# BaHf2PbO6 (Pmm2): setting the mean nearest-neighbour distance by strain along [001] under uniaxial stress

Goal: find the strain along [001] under uniaxial stress at which BaHf2PbO6 (Pmm2) has a mean nearest-neighbour distance of 2.205 Å within 0.001 Å, using PBE calculations in SIESTA. At settings other than 0, +0.8, +1.6 and +2.4 %, no runs can be done.

The search begins at 0 %, with a result of 2.208 Å.

With the first run at a limit of the range and its value too high, the remaining choices all lie on one side. The run at +1.6 % yields 2.203 Å.

By a linear estimate, the target lies at about +0.96 %. Running at the nearest setting, +0.8 %, yields 2.205 Å.

This falls within the tolerance, so the search for 2.205 Å ends with three runs.